I sought, among 11 crystals that contain gallium, a crystal with a band gap of 0.907 eV within 0.100 eV. The band gap was computed with PBEsol in FLEUR, one candidate at a time. I did not relax the structures with the method used for the properties but beforehand, with PBE.

The candidates and their known mean atomic masses are as follows.

| candidate | mean atomic mass (u) |
|---|---|
| AlGaCu2O4 (P-3m1) | 35.97 |
| GaIn5N6 (P3m1) | 60.66 |
| Mn3GaFe3Ge (P4mm) | 59.34 |
| Mg6GaSn (P4/mmm) | 41.78 |
| ScGaIn2N4 (P3m1) | 50.04 |
| Sc2GaN3 (I4/mmm) | 33.61 |
| GaAl3As4 (Pm-3m) | 56.29 |
| YGaO3 (P6_3/mmc) | 41.33 |
| GaAlAs2 (P3m1) | 61.64 |
| Sc4GaInN6 (Pmmm) | 37.37 |
| MgGa2O4 (spinel) | 32.54 |

My choice is guided by earlier results for crystals that contain gallium, in which those with a higher mean atomic mass mostly show a smaller band gap.

The first candidate is AlGaCu2O4, with a band gap of 1.155 eV. This is too high, so I turned to a crystal with a higher mean atomic mass: Sc4GaInN6, whose mean atomic mass is 37.37 u. It gives 0.936 eV. With this, I have found the crystal sought. The search took two runs.